The aim here is to find the biaxial strain in the (001) plane at which AlGa3P4 (P-43m) has a maximum zone-centre phonon frequency without LO shift of 447.46 cm⁻¹, within 2.00 cm⁻¹. The maximum zone-centre phonon frequency without LO shift was calculated with PBEsol in VASP 6.6.1. Runs could be performed only at -3, -1.5, 0, +1.5 and +3 %.

Starting at 0 %, we obtain 430.10 cm⁻¹.
This is too low, and a single run does not show in which direction to move, so a second run was made at +3 %. It gives 413.58 cm⁻¹.
Fitting a straight line to the last two points gives an estimate of about -3.2 %. The next run is at the nearest available setting, -3 %, and gives 454.82 cm⁻¹.
A straight line through the last two runs reaches the target at about -1.9 %. The nearest available setting is -1.5 %, which gives 442.46 cm⁻¹.
No available setting meets the tolerance. The results for -3 % and -1.5 %, which are neighbours, bracket the target of 447.46 cm⁻¹, and of the two, -1.5 % comes closest with 442.46 cm⁻¹. Linear interpolation puts the target at about -2.1 %.

All of the runs described in this section are summarized below, in the sequence in which they were performed.

| strain (%) | max. phonon at Γ, no LO shift (cm⁻¹) |
|---|---|
| 0 | 430.10 |
| 3 | 413.58 |
| -3 | 454.82 |
| -1.5 | 442.46 |